We have been determining, by calculation with PBEsol in Quantum ESPRESSO, which thickness of a film with (100) faces gives LiGaO2 (Pna2_1) a surface energy of 1.356 J/m² to within 0.004 J/m². The set of settings we were able to run comprises 5.4, 8.1, 10.8 and 13.5 Å and nothing else.

We began at 5.4 Å and obtained 1.041 J/m².
After the first run, made at an extreme of the range, came out too low, the direction of the search was fixed, and the following run at 8.1 Å produced 1.358 J/m².
Since this is within the tolerance, the search was complete.